### Locating the thickness of a film with (11-20) faces at which CoPdO2 (R-3m) attains a given density of states near the Fermi level

To establish the thickness of a film with (11-20) faces that gives CoPdO2 (R-3m) a density of states near the Fermi level of 0.46 states/eV per atom (tolerance 0.02 states/eV per atom), a series of PBE calculations was performed with CP2K 2026.2. The structures were not relaxed in this step but had already been optimised with PBEsol. Runs are available at 4.2, 5.6, 7 and 8.4 Å and at no other settings.

The search started at 7 Å, where the value obtained was 0.53 states/eV per atom.

The value is too high, and one point alone does not indicate the direction of the trend. A second run at 8.4 Å gave 0.46 states/eV per atom. The result is within the tolerance, and no further runs were needed. In total the search took two runs.